On the biaxial strain in the (0001) plane required for a given in-plane stress of Ba2TaBiO6 (R-3)

Calculations with PBE, performed in VASP 6.6.1, are used to determine the biaxial strain in the (0001) plane at which Ba2TaBiO6 (R-3) attains an in-plane stress of 4.02 GPa, to within 0.40 GPa. The set of settings at which calculations were possible is limited to -2, -1, +1 and +2 %.

Calculated at -1 %, the value is -2.15 GPa. The search has so far produced a value that is too low. As more stretching needs more tensile stress, the next run is made at +2 %, which returns 4.23 GPa. Since this agrees with the target of 4.02 GPa to within the tolerance, the search concludes after two runs.